## Which of the crystals of two elements has the wanted maximum atomic spin moment?

Which of 14 crystals of two elements has a maximum atomic spin moment of 1.72 μB, within 0.10 μB? We calculate the maximum atomic spin moment for one candidate at a time with PBEsol in VASP 6.6.1. The geometries were taken from an earlier relaxation carried out with PBE.

From earlier calculations, we have the following values of density of states near the Fermi level for the candidates.

```
candidate    structure  DOS within 0.2 eV of the Fermi level (states/eV per atom)
CoRu4             R-3m                                                      1.300
Ni3Sn             R-3m                                                      1.451
FeGe            P6/mmm                                                      0.804
MnPt3       Cu3Au type                                                      0.825
MnFe2        CdI2 type                                                      1.285
FeRu         CsCl type                                                      1.418
Cu2Ru3           P-3m1                                                      1.470
CrNi3             R-3m                                                      1.553
CrAu4             I4/m                                                      0.503
TaCo2      cubic Laves                                                      1.431
FeGe         NiAs type                                                      0.558
CoPd              P3m1                                                      1.061
Ni3Pt             C2/m                                                      1.631
Ni3Pd            Fm-3m                                                      1.648
```

Among crystals of two elements, earlier results indicate that the density of states near the Fermi level and the maximum atomic spin moment tend to move in opposite directions. This is used to guide the choice.

The first candidate is FeGe (P6/mmm), with a maximum atomic spin moment of 1.42 μB. With the result below the target, we try FeGe (NiAs type), whose density of states near the Fermi level of 0.558 states/eV per atom is lower. Its result is 1.73 μB. This is the crystal we were looking for, so the search stops here.